This section reports on a search for the pressure at which ZnPbS2 (R-3m) attains a density of 7.09 g/cm³, with a tolerance of 0.03 g/cm³. All runs use PET-OMat-S in UPET. The available settings are limited to 0, 2, 4 and 6 GPa, and calculations at intermediate values are not possible.

The initial run was made at 0 GPa and produced 6.52 g/cm³. The value obtained so far is too low. Since pressure raises the density, the next run was made at 2 GPa, which gives 6.72 g/cm³.

A straight line through the last two runs reaches the target at about 5.7 GPa. The nearest available setting is 6 GPa, which gave 7.07 g/cm³. The search is therefore complete, having required three runs in total.